Among crystals that contain vanadium: finding a crystal with a given density

Among 13 crystals that contain vanadium, we looked for one with a density of 14.959 g/cm³, within 0.400 g/cm³. The density was calculated with mBEEF in VASP 6.6.1, candidate by candidate.

We already had the mean atomic mass of all candidates. Here it is.

```
candidate         mean atomic mass (u)
Nb4VC2N3 (P-6m2)                  48.9
VRe (CsCl type)                  118.6
VCrNi8 (P4/m)                     57.2
VRu (CsCl type)                   76.0
YVO4 (I4_1/a)                     34.0
ZrHf2VN4 (P3m1)                   69.4
LuVO4 (I4_1/a)                    48.3
MgTaVO6 (Cm)                      39.1
VNi2 (Immm)                       56.1
Ti3VC4 (I4/mmm)                   30.3
VPt (Pmma)                       123.0
Ta2VC3 (P-3m1)                    74.8
VW3 (Fm-3m)                      150.6
```

For crystals that contain vanadium, earlier data linked mean atomic mass and density. A higher mean atomic mass mostly came with a higher density. That guided which candidate we tried.

The first candidate was Ta2VC3. Its density came out as 12.106 g/cm³. The value fell short, so we moved to a higher mean atomic mass. VRe, at 118.6 u, gave 14.538 g/cm³. A linear estimate placed the target at a mean atomic mass of about 126.2 u. Among the remaining crystals, VPt was closest at 123.0 u. It came out at 14.945 g/cm³. The crystal matched the target. We stopped here.